**Ge2N2O (Cmc2_1): finding the share of Ge replaced by Si that gives a wanted band gap**

We looked for the share of Ge replaced by Si at which the band gap of Ge2N2O (Cmc2_1) comes to 6.1 eV, allowing a tolerance of 0.2 eV. Each run used HSE06@PBE in GPAW 26.7.0. Be aware that the structures were not relaxed with the same method. The relaxation was done earlier with PBE. Bear in mind that we can only look at 0, 25, 50, 75 and 100 %, since those are the settings for which runs can be done here.

At 25 %, the starting point, the result is 4.6 eV.

The result lies below the target. To learn which way to move, a second run was made at 50 %, and it gives 5.2 eV.

The last step went the right way but not far enough, so the next run is at 100 %, further on. It gives 6.4 eV.

The target lies between the results at 50 % and 100 %, so the next run is at 75 %, between the two. It gives 5.6 eV.

The search ends without a match. Settings 75 % and 100 % sit next to each other and bracket the target of 6.1 eV, yet both miss it by more than the tolerance. Of the two, 100 % comes closest at 6.4 eV, and linear interpolation puts the target at roughly 91 %.